The question here is which of 13 crystals that contain hafnium has a band gap of 1.38 eV to within 0.10 eV. We calculate the band gap candidate by candidate with WC, using Quantum ESPRESSO. Before the calculations reported here, each structure was relaxed with PBEsol.

The mean atomic mass is already known for every candidate and is listed below.

```
candidate,structure,mean atomic mass (u)
ZrHfTiPb3O9,P3m1,72.21
HfVCN,R3m,63.86
Hf3Al2MoN2,P3m1,89.17
NaLaHf2O6,I-42m,61.49
Hf2Ti3VN6,Cm,52.96
BaSrZrHfO6,P4mm,59.07
Na5Li3HfO6,R3,27.35
ZrHfTi2O8,P2,41.12
ZrHf,WC type,134.86
SrHfCO,P3m1,73.53
HfTaCN,R3m,96.36
BaHfSe2,R3m,118.44
SrHfS3,P4mm,72.46
```

We are guided by earlier results for crystals that contain hafnium, in which a higher mean atomic mass mostly came with a smaller band gap.

Calculating BaSrZrHfO6 first, we find a band gap of 3.37 eV.

The result exceeds the target, which points to a higher mean atomic mass. We therefore take HfTaCN (96.36 u) and obtain 0.00 eV.

The last two results, joined by a straight line, suggest a mean atomic mass of about 81.09 u. Among the remaining crystals, SrHfCO with 73.53 u is closest. Its result is 1.39 eV.

This is close enough to 1.38 eV to satisfy the tolerance, and we take this crystal as the result.